**Selection of a crystal by Young's modulus from crystals of three elements**

Among 11 crystals of three elements, a crystal with a Young's modulus of 154 GPa, within 8 GPa, was sought. Candidates were calculated one after another with PET-MAD-S 1.6 in UPET 0.3.1. The volume per atom of each candidate was known from earlier calculations and is listed in the table below.

| candidate | structure | volume per atom (Å³) |
|---|---|---|
| Mg10InTl | C2 | 22.69 |
| HgPdP4 | Pc | 18.47 |
| SrCd4Ir | Pmma | 23.75 |
| NaGaF4 | Cmcm | 12.88 |
| Nb5C2N3 | R-3m | 11.17 |
| ScGaO3 | R3 | 11.05 |
| Ga3In5N8 | Cmm2 | 13.89 |
| ScTaC2 | R-3m | 11.77 |
| ZnCdSe2 | P3m1 | 25.70 |
| Ba3CdF8 | Pm-3m | 17.95 |
| CdPdP4 | Pc | 18.29 |

In earlier results for crystals of three elements, those with a larger volume per atom had mostly shown a lower Young's modulus. The candidates were selected on this basis. Calculation began with Nb5C2N3, whose Young's modulus came out at 261 GPa. This was too high, so a crystal with a larger volume per atom came next: Ba3CdF8, with 17.95 Å³. It gave 58 GPa. The linear estimate from the last two results pointed to a volume per atom of about 14.74 Å³, and Ga3In5N8, whose volume per atom was 13.89 Å³, came closest of the remaining crystals. It gave 184 GPa. The search ended without a match. From the results so far and the rule that guided the search, the wanted crystal was expected to have a volume per atom between 13.89 Å³ and 17.95 Å³, but none of the untried candidates fell in that range. The closest result was that of Ga3In5N8, at 184 GPa.